### Candidates for a given band gap among crystals that contain lead

It is to be found which of 11 crystals that contain lead reaches a band gap of 0.5 eV to within 0.1 eV. For this, HSE06@PBE calculations in GPAW 26.7.0 are run on one candidate at a time. Prior to these calculations, all structures were relaxed with PBEsol.

The mean atomic mass of each candidate is already known and is listed below.

```
candidate            mean atomic mass (u)
ZrGePb2N4 (Cm)                      79.29
Si4PbC5 (P3m1)                      37.96
CaZr2PbO6 (P4mm)                    52.57
PbSe (zinc blende)                 143.09
Pb2SeS (Imma)                      131.36
Ba2ZrPbO6 (I4/m)                    66.91
PbSbAsO6 (P312)                     55.54
CsPbI3 (P4/mbm)                    144.16
CdPbO2 (P2_1/m)                     87.90
Cs2SnPbBr5Cl (Amm2)                102.67
Zr2HfPb3O9 (P3m1)                   75.10
```

The selection is guided by a trend seen in earlier results for crystals that contain lead: where the mean atomic mass is higher, the band gap is mostly smaller. A first calculation was made for Cs2SnPbBr5Cl, giving 1.3 eV. The last result lies above the target, which points to a crystal with a higher mean atomic mass. Pb2SeS, at 131.36 u, produces 0.5 eV. This is the crystal that was looked for, and no further candidates are examined. In total, two runs were required.